For NiCu3Ag2Sn2 (Pm), a mean nearest-neighbour distance of 2.6408 Å is wanted, within 0.0020 Å. The strain along [001] under uniaxial stress that gives it is found from PBEsol calculations in VASP. No settings other than 0, +1, +2 and +3 % can be used for the runs.

The first run is made at 0 %. It gives 2.6371 Å.
The present value is too low. The side to search is set by a known relation: stretching a crystal usually moves its atoms apart. Accordingly +1 % is used. It yields 2.6450 Å.
No setting meets the tolerance. The target of 2.6408 Å lies between the results of 0 % and +1 %, which are neighbours among the available settings. Neither result is close enough. The nearest is obtained with 0 %, at 2.6371 Å. A straight line between the two results reaches the target at about +0.5 %.